The task is to find which of 13 crystals that contain aluminium has a band gap of 0.684 eV, within 0.100 eV. Single-candidate runs with PBEsol in Quantum ESPRESSO are used. Lattice parameters and atomic positions come from an earlier relaxation with PBE. Known mean atomic mass of the candidates:

| candidate | mean atomic mass (u) |
|---|---|
| AlCuSe2 (I-42d) | 62.12 |
| AlGaIn2Se6 (Cm) | 80.02 |
| Al4CuRu (I422) | 45.42 |
| Al2NiCu (R3m) | 44.05 |
| Al2GaInO6 (P-3m1) | 33.45 |
| NbAlRu2 (P4/mmm) | 80.51 |
| GaAl3N4 (Pm) | 25.84 |
| AlIn3N4 (Pm-3m) | 53.43 |
| ScTaAlGaSi2 (C2) | 63.13 |
| Al2InBN4 (Pm) | 29.45 |
| AlIn5As6 (Immm) | 87.55 |
| InAlN2 (I-42d) | 42.45 |
| ScAlGaInN4 (Pm) | 39.06 |

Among crystals that contain aluminium, a higher mean atomic mass mostly goes with a smaller band gap, according to earlier results. The choice of the next candidate follows this trend.

Starting with ScAlGaInN4 gives 1.835 eV. This is too high, so a crystal with a higher mean atomic mass is next: AlCuSe2, with a mean atomic mass of 62.12 u. It gives 0.743 eV. This meets the target within the tolerance, and the search among the crystals ends here.